**Which of the crystals that contain aluminium has the formation energy we are after?**

Using MACE-MPA-0 in MACE 0.3.16, we look for a crystal with a formation energy of -0.6772 eV/atom, within 0.1000 eV/atom, among 12 crystals that contain aluminium. The candidates are calculated one by one.

The following table shows the volume per atom for all candidates, known from earlier calculations.

```
candidate     structure  volume per atom (Å³)
Al2CoRu            I4mm                  12.7
GdAlO3             C2/m                  13.3
AlIn3SbAs2P          Pm                  28.5
AlB2As3            P3m1                  16.7
AlGa2AsP2          P3m1                  21.7
Al2CuPt            P4mm                  14.5
YSc3Al2N6          C2/m                  11.2
LaYAl2O6           Pmma                  10.8
Ti2AlBiO6        P4/mmm                  12.4
AlGa3In2As5P         Cm                  25.1
Al2CuRh2           P3m1                  15.3
V3MnAl2B4            Cm                  10.0
```

Among crystals that contain aluminium, earlier results show the formation energy mostly rising with the volume per atom: a larger volume per atom usually means a higher formation energy. This guides the search.

The first candidate is AlIn3SbAs2P, and its formation energy comes out as -0.2455 eV/atom.

Too high. Next is AlGa3In2As5P, whose volume per atom is smaller, at 25.1 Å³. Its result is -0.3261 eV/atom.

Fitting a straight line through the last two results, the target lies near a volume per atom of 10.3 Å³. So we try V3MnAl2B4, with a volume per atom of 10.0 Å³, and obtain -0.6138 eV/atom.

At -0.6138 eV/atom, the result for V3MnAl2B4 meets the target of -0.6772 eV/atom. In total, three runs were made.